A lattice parameter a of 7.7219 Å, within 0.0100 Å, is targeted for SrCaNbFeO6 (F-43m) by varying the pressure. All runs were made in UPET 0.3.1 with PET-OMat-S. Runs can only be performed at the following settings: 0, 5, 10 and 20 GPa.

The initial run was done at 0 GPa and yields 7.8976 Å. The value so far is too high. Since pressure usually shortens the lattice parameters, the next run uses 10 GPa, which gives 7.7164 Å. That lies within the tolerance, and no further runs were needed.